I wanted to find the biaxial strain in the (0001) plane at which TaMoSe2S2 (P-6m2) has a volume per atom of 19.6 Å³ (tolerance 0.1 Å³), so I ran the unnamed code with PBE+D3(BJ) at several settings. I can't choose the setting freely. The runs can be done at -2.4, -1.2, 0, +1.2 and +2.4 % and at no other values.

The first calculation was at 0 %. It came out at 19.2 Å³.

The value so far was too low. Since stretching a crystal usually gives it more volume, I knew which side to go to, and the next run at +2.4 % gave 20.0 Å³.

A straight line through the last two runs reaches the target at about +1.2 %. The nearest setting I could use was +1.2 %, and it gave 19.6 Å³.

Close enough to the target, so I stopped here.